Which of 8 crystals of two elements has a maximum atomic spin moment of 1.18 μB, within 0.10 μB? We compute the maximum atomic spin moment one candidate at a time with PBE+U in VASP. From earlier calculations, the candidates have the following mean nearest-neighbour distances:

```
candidate         mean nearest-neighbour distance (Å)
CoF2 (rutile)                                    2.04
VO2 (P4_2/mnm)                                   1.94
NiF2 (rutile)                                    2.02
GdS (rock salt)                                  2.80
MnF2 (rutile)                                    2.13
CoO (rock salt)                                  2.12
MnO (rock salt)                                  2.26
FeF3 (ReO3 type)                                 1.94
```

For crystals of two elements, earlier results mostly pair a larger mean nearest-neighbour distance with a larger maximum atomic spin moment, and this guides the search.

1. Starting with CoF2, the maximum atomic spin moment comes out as 2.79 μB.
2. Too high. Next is VO2, with the smaller mean nearest-neighbour distance of 1.94 Å, giving 1.19 μB.

That is within tolerance. This crystal is the one looked for, and the search ends.